### Matching a target band gap within a set of crystals of space group P3m1 that contain sulfur

We search 13 crystals of space group P3m1 that contain sulfur for a crystal with a band gap of 0.84 eV, accepting deviations up to 0.05 eV. Each candidate is calculated separately with PBEsol in GPAW. The structures used here were not relaxed in the present calculations but had previously been relaxed with PBE. Already available for every candidate is the mean atomic mass, listed in the following table.

| candidate | mean atomic mass (u) |
|---|---|
| Hg4Te2SeS | 146 |
| MgHg3Te2S2 | 118 |
| CdHg3S4 | 105 |
| ZnPb2Te2S | 128 |
| Zn2Hg2TeS3 | 94 |
| MgZn3S4 | 44 |
| Hg6TeSe2S3 | 132 |
| MgZn2HgS4 | 60 |
| Zn4TeSe2S | 72 |
| Zn4Te2SeS | 78 |
| Cd2PbSeS2 | 96 |
| Zn2CdS3 | 57 |
| Hg8Te3SeS4 | 137 |

The choice of candidate follows a trend seen in earlier results for crystals of space group P3m1 that contain sulfur: where the mean atomic mass is higher, the band gap is mostly smaller.

For Zn4Te2SeS, with which the search opens, the result is 0.28 eV.

Because the last result is too low, we move to MgZn3S4, whose mean atomic mass of 44 u is lower. The calculation yields 2.04 eV.

By a straight line through the last two results, the target lies near a mean atomic mass of 67 u. Zn4TeSe2S comes closest among the rest (72 u) and gives 0.26 eV.

From the last two results on a straight line, the target lies at about 63 u in mean atomic mass. The run on MgZn2HgS4 (60 u) gives 0.85 eV.

With this value inside the tolerance, the crystal sought has been found, and the search ends after four runs.